This section looks for the thickness of a film with (010) faces that gives Li2O (Pnma) an electron affinity of 1.344 eV, allowing a tolerance of 0.008 eV. The calculations were carried out with PBEsol in the unnamed code. In practice, runs were possible at the following settings and no others: 4.6, 6.2, 7.7 and 9.3 Å.

Starting at 9.3 Å gives a value of 1.185 eV.
The first run used the setting at one end of the available range, and the value it gave was too low. This meant that only the settings on one side of it were left to try, so the next run used 6.2 Å, which gave 1.238 eV.
The value moved towards the target without reaching it, so 4.6 Å was tried next and gives 1.345 eV.
The result is within the tolerance of the target, so the search finished after three runs.